We search for the biaxial strain in the (001) plane that brings the Fermi velocity of FeCoNi (Imm2) to 2.432 ×10⁵ m/s within 0.005 ×10⁵ m/s, using PBE in VASP 6.6.1. We can run calculations only at 0, +1, +2 and +3 %.

A first calculation at 0 % returns 2.449 ×10⁵ m/s. The search opens at the extreme end of the range, and the result there is too high. That leaves settings on one side only. We run +2 % next and obtain 2.405 ×10⁵ m/s. From the last two runs, a linear estimate gives about +0.8 %. The closest setting is +1 %, and it gives 2.435 ×10⁵ m/s. The result lies within the tolerance, which ends the search after three runs.